# Exercise: tuning the lattice parameter a of Al2GaInP4 (P-4m2) through the share of P replaced by Bi

The lattice parameter a of Al2GaInP4 (P-4m2) depends on the share of P replaced by Bi. We look for the share of P replaced by Bi at which it equals 4.203 Å, within 0.010 Å. All runs use GFN1-xTB in tblite. Only the settings 0, 6.25, 12.5 and 25 % are available for the calculations.

At 0 %, the calculation gives 4.013 Å. A first result below the target at the outermost setting leaves only one direction open. The search therefore turns to 12.5 % and finds 4.106 Å. The linear estimate is 25.5 %. Of the available settings, 25 % is nearest. It yields 4.206 Å. The value matches the target within the tolerance. The search is complete after three runs.